Using rigid-ion Morse in LAMMPS, I searched for the share of Al replaced by Sc that gives MgZnAl4O8 (F-43m) a Poisson's ratio of 0.316, within 0.001. Only the settings 25, 50, 75 and 100 % can be calculated here.

Starting at 25 %, I get 0.320.

At the extreme setting used first, the computed value is too high. The remaining settings lie on a single side, and 50 % is taken next. It gives 0.314.

The search ends without a match. The target, 0.316, falls between the results for the neighbouring settings 25 % and 50 %, and neither result is within the tolerance. My best run is 50 %, with 0.314. A linear estimate between the two gives about 42 %.